Goal: the biaxial strain in the (0001) plane at which the volume per atom of TaN (WC type) reaches 11.158 Å³, within 0.040 Å³. Calculations use PBE in SIESTA. The choice is limited to -2.4, -1.2, 0, +1.2 and +2.4 %. Runs at other settings are not possible.

First setting 0 %. The value comes out as 10.956 Å³. The result is too low. From physics, stretching a crystal usually gives it more volume. That points to +2.4 % as the next setting. +2.4 % gives 11.395 Å³. A straight line through the last two runs reaches the target at about +1.1 %. The nearest available setting is +1.2 %. It gives 11.172 Å³. This is within the tolerance. The search ends here.

The table below gives every run described above, in order.

\begin{tabular}{lr}
\hline
strain (\%) & volume per atom (Å³) \\
\hline
0 & 10.956 \\
2.4 & 11.395 \\
1.2 & 11.172 \\
\hline
\end{tabular}